Search over the biaxial strain in the (100) plane for a target mean nearest-neighbour distance of Ba3Ti2SnO9 (P4/mmm)

The biaxial strain in the (100) plane at which the mean nearest-neighbour distance of Ba3Ti2SnO9 (P4/mmm) reaches 2.1557 Å, within 0.0010 Å, is sought by calculations with r2SCAN+D3(BJ)-ATM in the unnamed code. No settings other than -1, -0.5, 0, +0.5 and +1 % were considered in the runs.

A first run at 0 % gives 2.1597 Å. It is known that stretching a crystal usually moves its atoms apart. As the current value is too high, -1 % is run next and gives 2.1456 Å. A linear estimate from the last two runs places the target at about -0.28 %, so the nearest available setting, -0.5 %, is used. It gives 2.1526 Å. The search ends without a match. Between the adjacent settings -0.5 % and 0 % the target of 2.1557 Å is crossed, but both results are outside the tolerance. The nearest is -0.5 % with 2.1526 Å, and interpolation suggests about -0.28 %.

The table below gives every run in the order performed.

| strain (%) | mean nearest-neighbour distance (Å) |
|---|---|
| 0 | 2.1597 |
| -1 | 2.1456 |
| -0.5 | 2.1526 |